For GeSn (Pmma), I determine with PBE calculations in the unnamed code the share of Sn replaced by Si at which the lattice parameter c comes to 6.260 Å within 0.030 Å. Calculations were feasible at 0, 25, 50, 75 and 100 % and at no other setting.

The initial run at 25 % gives a value of 6.069 Å. The value so far falls short of the target. To find the right direction, I make a second run at 75 % and find 5.738 Å. As the last step moved away from the target, the next run is at 0 %, on the other side. The result is 6.267 Å. This matches the target of 6.260 Å within the tolerance, so I stopped the search after three runs. Between the runs, interpolation gives about 0.9 % as the setting for exactly 6.260 Å.